Finding the biaxial strain in the (10-10) plane at which TaVN2 (P-6m2) has a desired volume per atom

The aim was to find the biaxial strain in the (10-10) plane at which TaVN2 (P-6m2) attained a volume per atom of 9.53 Å³ within 0.04 Å³. Calculations were performed with PBE in SIESTA. Only the settings -2.4, -1.2, 0, +1.2 and +2.4 % were available for the calculations.

A first calculation was performed at 0 % and yielded 9.89 Å³.

It is known that stretching a crystal usually gives it more volume. As the current value was too high, −1.2 % was tried next and yielded 9.72 Å³.

A linear estimate from the last two runs placed the target near −2.5 %. The run at −2.4 %, the closest available setting, yielded 9.54 Å³.

This met the target of 9.53 Å³ within the tolerance, completing the search after three runs.